This section looks for a crystal among 11 films with (010) faces whose ionisation energy is 7.26 eV, give or take 0.10 eV. Candidates are calculated one by one with r2SCAN+rVV10 in the unnamed code. The structures used here come from a prior relaxation with r2SCAN.

Earlier calculations give the band gap of each candidate, as listed below.

| candidate | crystal structure | film | band gap (eV) |
|---|---|---|---|
| GaIn3P4(010) | Cm | 10.2 Å | 1.33 |
| SnPb4Te2S3(010) | I4mm | 12.5 Å | 0.62 |
| Cd2Hg3Te3Se2(010) | Cm | 9.2 Å | 1.16 |
| CrIn2TeO8(010) | Cmmm | 3.4 Å | 0.25 |
| Cu2GeSe3(010) | Cc | 11.9 Å | 0.31 |
| AlGaO3(010) | Cc | 8.4 Å | 3.68 |
| LiCoF4(010) | P2_1/c | 4.8 Å | 1.18 |
| Al2Ga2AsP3(010) | Cm | 9.8 Å | 1.24 |
| CdPbAsP(010) | Cc | 12.9 Å | 0.39 |
| ZnCd2Hg3Te3S3(010) | Cm | 13.0 Å | 0.82 |
| TaVO5(010) | P2_1/m | 3.7 Å | 2.27 |

Looking at earlier results for films with (010) faces, a larger band gap usually comes with a higher ionisation energy. The search makes use of this.

Our first calculation, for ZnCd2Hg3Te3S3(010), yields 5.54 eV. With the result below the target, we try TaVO5(010), whose band gap of 2.27 eV is larger. Its result is 7.20 eV. This is the crystal we were looking for, so the search stops here.